Reaching a wanted density in SrHfTiPbO6 (I-4) by adjusting the biaxial strain in the (100) plane

For SrHfTiPbO6 (I-4), we look for the biaxial strain in the (100) plane that brings the density to 7.913 g/cm³, allowing a deviation of 0.020 g/cm³, and we do so by running MACE-MPA-0 calculations in MACE. In answering this, we are restricted to the settings at which a run can be made, namely -2, -1, 0, +1 and +2 %.

Starting at 0 %, we obtain 7.738 g/cm³.

We know that stretching a crystal usually lowers its density. With the current value too low, this points us toward -2 %, and the run there gives 7.922 g/cm³.

That falls within the tolerance, so no further runs are needed, and the search is complete after two runs.

To reach exactly 7.913 g/cm³, interpolation between the runs indicates a setting of about -1.90 %.